The question is which strain along [1-100] under uniaxial stress gives SiC (R3m) a volume per atom of 10.384 Å³, within a tolerance of 0.010 Å³. Each step is a calculation with PBEsol, carried out in the unnamed plane-wave code. Runs are available at -1.5, -0.75, 0, +0.75 and +1.5 % and at no other settings.

The first run, at 0 %, gives 10.335 Å³. So far the result is too low. Physics offers a guide here: stretching a crystal usually gives it more volume. Following that hint, the next run uses +1.5 % and yields 10.444 Å³. On a linear estimate, the target lies at about +0.67 %. The nearest setting that can be used is +0.75 %, and it gives 10.389 Å³. This is within the tolerance of the target value, so no further runs are needed.